Which of these 11 crystals that contain hafnium has a formation energy of −0.5767 eV/atom, to within 0.1000 eV/atom? To find out, we calculate the formation energy for one candidate at a time, using MACE-MPA-0 in MACE.

The table below lists the mean nearest-neighbour distance of each candidate, known from earlier calculations.

```
candidate	structure	mean nearest-neighbour distance (Å)
HfVP2	Imm2	2.4758
HfTaNb4N6	P3m1	2.2328
HfVMn	Imma	2.6193
HfNi2Si	Pmma	2.4420
HfNb2N3	I4/mmm	2.1948
HfZn2SnO6	P2_1/c	2.0457
BaCaHf2O6	I-42m	2.2038
Hf2TiSiO8	Cmm2	1.9037
HfFe	WC type	2.6652
Hf2TiNbO8	Pmmm	2.0474
Hf3TiC4	Pm-3m	2.2976
```

Earlier calculations on crystals that contain hafnium show a trend that guides our choice: crystals of this kind with a larger mean nearest-neighbour distance mostly have a higher formation energy. First we take HfTaNb4N6, for which the formation energy is −1.1391 eV/atom. Since the value is too low, a crystal with a larger mean nearest-neighbour distance is chosen next. This is Hf3TiC4, with 2.2976 Å, and it gives −0.9482 eV/atom. Joining the last two results with a straight line points to a mean nearest-neighbour distance near 2.4237 Å. We choose HfNi2Si, whose mean nearest-neighbour distance of 2.4420 Å is closest, and get −0.5658 eV/atom. Because this result is within the tolerance, this crystal is the one we were looking for.